## Finding the biaxial strain in the (001) plane that gives CaIn2Si2 (P4mm) a target volume per atom

At which biaxial strain in the (001) plane does the volume per atom of CaIn2Si2 (P4mm) reach 28.012 Å³, within 0.080 Å³? Answered by PET-MAD-S 1.6 calculations in UPET 0.3.1. Settings other than -1, 0, +1 and +2 % cannot be run.

At +2 % the result is 28.950 Å³. Stretching a crystal usually gives it more volume. With the value too high, this points to 0 %, which gives 28.195 Å³. Moving further the same way, to -1 %: 27.820 Å³. No setting meets the target. The target of 28.012 Å³ lies between the results for -1 % and 0 %, but neither is within tolerance. Closest is 0 %, with 28.195 Å³. A straight line between the two results reaches the target at about -0.5 %.

Each run made so far appears below, in the order it was made.

| strain (%) | volume per atom (Å³) |
|---|---|
| 2 | 28.950 |
| 0 | 28.195 |
| -1 | 27.820 |